We look for the biaxial strain in the (001) plane that gives TiVP4O14 (P1) a volume per atom of 13.667 Å³, to within 0.030 Å³. Each run is a PBE calculation in the unnamed code. The choice of settings is fixed. Calculations can be done at -2, -1, 0, +1 and +2 %, and at no other values.

The first run, at 0 %, gives 13.361 Å³. Our value is too low. Because stretching a crystal usually gives it more volume, the search moves toward +2 %. That run gives 13.673 Å³. It meets the tolerance. In total the search took two runs.